# Choice of biaxial strain in the (0001) plane for a target in-plane stress in LuAl2BiO6 (R3)

Problem: at which biaxial strain in the (0001) plane does the in-plane stress of LuAl2BiO6 (R3) reach −5.64 GPa, within 1.00 GPa? Calculations with PBE in VASP answer this. The set of settings for which results can be obtained is limited to -2.4, -1.2, +1.2 and +2.4 %.

At +2.4 %, the first run yields 9.39 GPa. The value so far is too high. Since more stretching needs more tensile stress, the next run uses −1.2 %. It gives −5.30 GPa. The result lies within the tolerance, and the search stops here, after two runs.